We asked at which biaxial strain in the (0001) plane the mean nearest-neighbour distance of AlWN2 (P3m1) reaches 1.9484 Å, to within 0.0010 Å, and answered this with SevenNet-0 calculations in SevenNet. Only the settings -1.5, 0, +1.5 and +3 % are accessible in these calculations.

At +1.5 %, the first calculation yields 1.9448 Å. At this point the value is too low. It is known that stretching a crystal usually moves its atoms apart. Following this, we chose +3 %, which gives 1.9514 Å. None of the settings reaches the target of 1.9484 Å within the tolerance. It lies between the results for the neighbours +1.5 % and +3 %. Of these, +3 % is closer, giving 1.9514 Å, and a straight line between the two results reaches the target at about +2.3 %.